Calculations with PBEsol+DMFT (w2dynamics) were run on one candidate after the other to find which of 8 crystals that contain oxygen has a maximum lasting d-shell moment of 2.3 μB, with a tolerance of 0.1 μB. All crystal structures were relaxed beforehand with HSE06. The calculations assume a paramagnet at 600 K.

From earlier calculations, the maximum instantaneous d-shell moment is already known for every candidate. These values are collected below.

| candidate | max. instantaneous moment of a d shell (μB) |
|---|---|
| SrCrO2 (P4/mmm) | 3.89 |
| Zr3TiO8 (I-42m) | 1.19 |
| SrCoGe2O6 (C2/c) | 2.91 |
| La2MnCdO6 (R3) | 3.17 |
| La2MnCdO6 (R-3) | 3.17 |
| Mg2NiO3 (Immm) | 1.91 |
| Y2NiO4 (I4/mmm) | 1.86 |
| La2NiO4 (I4/mmm) | 1.88 |

In earlier results for crystals that contain oxygen, a larger maximum instantaneous d-shell moment usually came with a larger maximum lasting d-shell moment. Candidates were selected with this in mind.

1. First in line is La2MnCdO6 (R3), yielding 3.0 μB.
2. The value lies above the target. The search therefore moves to SrCoGe2O6, whose maximum instantaneous d-shell moment of 2.91 μB is smaller, and obtains 2.9 μB.
3. A linear estimate from the last two results places the target near a maximum instantaneous d-shell moment of 1.35 μB, so Zr3TiO8, at 1.19 μB the closest among those left, is calculated next. It yields 0.0 μB.
4. Since the value falls short, a candidate with a larger maximum instantaneous d-shell moment comes next. That is Mg2NiO3 (1.91 μB), which gives 1.9 μB.

At the end of the search, no candidate matched. The results so far, combined with the rule that guided the selection, narrow the expected maximum instantaneous d-shell moment to values between 1.91 μB and 2.91 μB. No candidate left untried falls within these bounds. The closest result, 1.9 μB, was obtained for Mg2NiO3 over four runs in total.